### Searching crystals that contain carbon for a target minimum direct gap

We look for a minimum direct gap of 2.08 eV, within 0.20 eV, among 13 crystals that contain carbon. Each candidate is calculated in turn with HSE06@PBE in GPAW. Structural relaxation was done first, with PBE, and the calculations here were run on the resulting structures.

The table below gives the known mean atomic mass of each candidate.

```
candidate    structure  mean atomic mass (u)
Li2CO3          P6_3/m                  12.3
Sn3CO8            P3m1                  41.3
Si5GeSnC5           P3                  32.7
ZrSi5C6           P31m                  25.3
CaCN2             R-3m                  20.0
Rb4Si2GeCS2         Cm                  54.7
CO2              Fd-3m                  14.7
K3CO3F            R-3c                  24.5
MgSnC2N4          C2/m                  27.9
MgAl2C2          P-3m1                  20.5
CaCO3             R-3c                  20.0
Si4PbC5           P3m1                  38.0
LiC               Immm                   9.5
```

In previous results for crystals that contain carbon, the minimum direct gap is mostly smaller when the mean atomic mass is higher. That trend guides which candidate to try.

First calculated: Li2CO3, giving 7.49 eV. Since the value lies above the target, we take Sn3CO8, whose mean atomic mass is higher at 41.3 u. Its result is 1.75 eV. A straight line through the last two results puts the target at a mean atomic mass of about 39.6 u. Of the crystals left, Si4PbC5 comes nearest, at 38.0 u, and gives 1.81 eV. The result is too low. We move to a crystal with a lower mean atomic mass, Si5GeSnC5 (32.7 u), which gives 2.62 eV. After four runs, the search ends without a match. The results so far, together with the rule that guided the search, place the wanted mean atomic mass between 32.7 u and 38.0 u, but none of the untried candidates falls in that range. The closest result was that of Si4PbC5, at 1.81 eV.